At which biaxial strain in the (010) plane does the minimum optical phonon frequency of WMo (Cmme) reach 96.2 cm⁻¹, within 0.9 cm⁻¹? We answer this with calculations using PBE in the unnamed code. Runs are available at -2, -1, 0, +1 and +2 % and at no other settings.

We start at +2 % and get 90.6 cm⁻¹.

The value from the first run, made at the end of the range, is too low. The remaining settings all lie on one side, so 0 % comes next. It yields 101.7 cm⁻¹.

Drawing a straight line through the last two results, we expect the target near +1.0 %. We run at +1 %, the closest setting we can use, and get 96.2 cm⁻¹.

This is close enough: +1 % gives 96.2 cm⁻¹, so the target of 96.2 cm⁻¹ is met after three runs.